Target: a mean nearest-neighbour distance of 2.4218 Å for GaAlP2 (P-4m2), within 0.0006 Å. The biaxial strain in the (001) plane is varied in GFN1-xTB runs with tblite 0.8.0. The only available settings are 0, +0.5, +1 and +1.5 %.

Starting at 0 % gives 2.4178 Å. The value so far is too low. Since stretching a crystal usually moves its atoms apart, the next run uses +1 %, which gives 2.4254 Å. A straight line through the two latest runs hits the target at about +0.53 %. At +0.5 %, the nearest available setting, the result is 2.4215 Å. The target, 2.4218 Å, is reached within tolerance, so the search ends here after three runs.